Calculations with PBEsol in VASP 6.6.1 were made one candidate at a time to find which of 8 crystals of space group Cm had a longitudinal speed of sound of 4.93 km/s, with a tolerance of 0.10 km/s.

Values of the mean nearest-neighbour distance, known for each candidate from earlier work, are given in the table below.

| candidate | mean nearest-neighbour distance (Å) |
|---|---|
| Sc2SiSnO7 | 1.823 |
| Mg4Te3Se | 2.684 |
| MgZn3O4 | 1.969 |
| AlInB3N5 | 1.664 |
| Mg2TeSe | 2.632 |
| Ga3SbAsP | 2.421 |
| Cd4Te3S | 2.673 |
| ScGa3N4 | 1.961 |

Among crystals of space group Cm, a larger mean nearest-neighbour distance had mostly gone with a lower longitudinal speed of sound in earlier results. The choice of candidates followed this trend.

Starting with Cd4Te3S, the calculation gave 3.34 km/s. The value lay below the target. The next candidate therefore had a smaller mean nearest-neighbour distance: Ga3SbAsP, with 2.421 Å, which gave 4.86 km/s. The crystal examined last was accordingly the one being looked for.